Search for a target effective hole mass among crystals that contain tungsten

Among 12 crystals that contain tungsten, the one with an effective hole mass of 1.451 mₑ, within 0.070 mₑ, is sought. Candidates are calculated one after another with r2SCAN+rVV10, using the unnamed plane-wave code. The table below lists the band gap of each candidate as obtained in earlier calculations.

| candidate | structure | band gap (eV) |
|---|---|---|
| WMo3Te7Se | P3m1 | 0.65 |
| ZrWO5 | C2 | 1.89 |
| Hf2WMoO10 | Cm | 1.02 |
| WMoS4 | Pmma | 0.99 |
| W3Te2S4 | P1 | 1.03 |
| W2MoO6 | P3m1 | 0.41 |
| Cr3WO12 | Pm | 1.47 |
| WMoO6 | Pmn2_1 | 1.72 |
| W4Te5S3 | Cm | 0.87 |
| W2Mo2Te5Se2S | Cm | 0.81 |
| W2Te3Se | P-6m2 | 0.34 |
| WMoTe4 | Cm | 0.99 |

Previous results for crystals that contain tungsten show band gap and effective hole mass rising together in most cases, those with a larger band gap having a larger effective hole mass. This was used to direct the search. For the first candidate, W2Te3Se, the effective hole mass comes out as 0.586 mₑ. Since the result is too low, W4Te5S3 is chosen next for its larger band gap of 0.87 eV. Its calculated value is 1.464 mₑ. Its value lies within the tolerance, and it is thus the crystal sought.